At which share of N replaced by P does the maximum zone-centre vibration frequency of AlGa5N6 (Cm) come to 437.81 cm⁻¹, within 20.00 cm⁻¹? This question is addressed by SevenNet-l3i5 calculations performed with SevenNet. No settings other than 0, 16.7, 50 and 83.3 % were included in the calculations.

The search begins at 0 %, where the value is 698.13 cm⁻¹. With the extreme setting yielding an excessive value in the first run, the remaining candidates all lie on a single side. The subsequent calculation at 50 % returns 476.42 cm⁻¹. The direction of the last step was correct but its size too small. Continuing to 83.3 % gives 378.10 cm⁻¹. Although the results for the adjacent settings 50 % and 83.3 % enclose the target of 437.81 cm⁻¹, neither is sufficiently close. The search therefore ends without a match, the best result being 476.42 cm⁻¹ for 50 %. Interpolating linearly gives an estimate of roughly 63 %.